At which pressure does H5C9SClO (P-1) attain a change in volume per atom of -11.530 %, within a tolerance of 0.600 %? Calculations with r2SCAN+D3(BJ) in the unnamed plane-wave code are used to answer this. Calculations are available only at the following settings: 1, 2, 3 and 4 GPa.

A first calculation is carried out at 1 GPa. It gives -5.959 %. With the first run placed at the limit of the range and its value above the target, the choice of direction is fixed. The workflow proceeds to 3 GPa, for which the result is -12.760 %. As the values at 1 GPa and 3 GPa lie on either side of the target, 2 GPa is taken as the next setting, with the result -9.805 %. No available setting reproduces -11.530 % within the tolerance. The neighbouring settings 2 GPa and 3 GPa bracket the target, and the better of them, 3 GPa, gives -12.760 %. A straight line through both results reaches the target at approximately 2.6 GPa.